For MoAsP (Cm), the question is which strain along [100] under uniaxial stress gives a mean nearest-neighbour distance of 2.4914 Å, within 0.0010 Å. Calculations with PBE, run in CP2K, are used to answer it. For this question, results exist at 0, +0.8, +1.6 and +2.4 % only.

We begin at 0 %, where the calculation gives 2.4771 Å.

Because stretching a crystal usually moves its atoms apart, a result that is too low tells us which side to search on. The next run uses +1.6 % and gives 2.4911 Å.

This is within the tolerance, so the search ends here.